Which of 15 crystals of three elements has a volume per atom of 24.7 Å³, within 0.6 Å³? To find out, we run PBE+D3(BJ) calculations in Quantum ESPRESSO 7.5, one candidate per run. The table gives the mean atomic mass for all the candidates, known beforehand.

<table>
<tr><th>candidate</th><th>structure</th><th>mean atomic mass (u)</th></tr>
<tr><td>Al2SeS</td><td>P3m1</td><td>41.2</td></tr>
<tr><td>KS3Cl</td><td>R3m</td><td>34.1</td></tr>
<tr><td>BiSb5Te6</td><td>P3m1</td><td>131.9</td></tr>
<tr><td>Bi3Te2Se</td><td>P-3m1</td><td>160.2</td></tr>
<tr><td>CdHgBr4</td><td>P-4m2</td><td>105.4</td></tr>
<tr><td>In2TeSe</td><td>R3m</td><td>109.1</td></tr>
<tr><td>Hg6Si2O7</td><td>C2/m</td><td>91.4</td></tr>
<tr><td>InAgCl4</td><td>C2/m</td><td>60.7</td></tr>
<tr><td>Cd2TeS</td><td>P3m1</td><td>96.1</td></tr>
<tr><td>Zn2AsBr</td><td>R3m</td><td>71.4</td></tr>
<tr><td>Mg2SO</td><td>P4/mmm</td><td>24.2</td></tr>
<tr><td>SnSeS</td><td>P3m1</td><td>76.6</td></tr>
<tr><td>Rb2MgF4</td><td>I4/mmm</td><td>38.7</td></tr>
<tr><td>GaInS2</td><td>R3m</td><td>62.2</td></tr>
<tr><td>Ga2SeS2</td><td>P-3m1</td><td>56.5</td></tr>
</table>

Earlier results for crystals of three elements show that those with a higher mean atomic mass mostly have a larger volume per atom, so we use that to choose.

Our first calculation is for GaInS2, which comes to 23.6 Å³.

This undershoots. The search turns to Zn2AsBr, whose mean atomic mass is higher at 71.4 u. The result is 24.8 Å³.

Here we have it: this crystal is the one we wanted.